Calculations with PET-OMat-S in UPET determine the maximum zone-centre phonon frequency without LO shift of 13 crystals of two elements, one at a time, until one comes to 350.55 cm⁻¹, within 10.00 cm⁻¹. The candidates and their known mean atomic masses are:

```
candidate    structure  mean atomic mass (u)
VCu          CsCl type                 57.24
SrCl2         fluorite                 52.84
TiO2          I4_1/amd                 26.62
Hf2Cd           I4/mmm                156.46
SiGe3            P-4m2                 61.49
Y4Se3             R-3m                 84.65
Hf3Sn            Fm-3m                163.55
Al7In           P4/mmm                 37.96
ZrHf              R-3m                134.86
CaSe         rock salt                 59.52
Mg3Sn         P6_3/mmc                 47.91
PtBi         NiAs type                202.03
CaGa2      cubic Laves                 59.84
```

Earlier data on crystals of two elements show that the maximum zone-centre phonon frequency without LO shift is mostly lower where the mean atomic mass is higher. This holds for crystals of two elements and directs the search. CaGa2 comes first and gives a maximum zone-centre phonon frequency without LO shift of 199.16 cm⁻¹. With the value too low, the next candidate is TiO2, with a lower mean atomic mass (26.62 u). It yields 605.05 cm⁻¹. Linear estimation places the target at a mean atomic mass near 47.45 u. Among the candidates left, Mg3Sn lies nearest, at 47.91 u, and its result is 239.79 cm⁻¹. A straight line through the last two results puts the target at a mean atomic mass of about 41.45 u. Al7In comes nearest among those left, at 37.96 u, and gives 287.51 cm⁻¹. The results so far and the rule guiding the search place the wanted crystal at a mean atomic mass between 26.62 u and 37.96 u. No untried candidate falls in this range. The closest result was that of Al7In, at 287.51 cm⁻¹.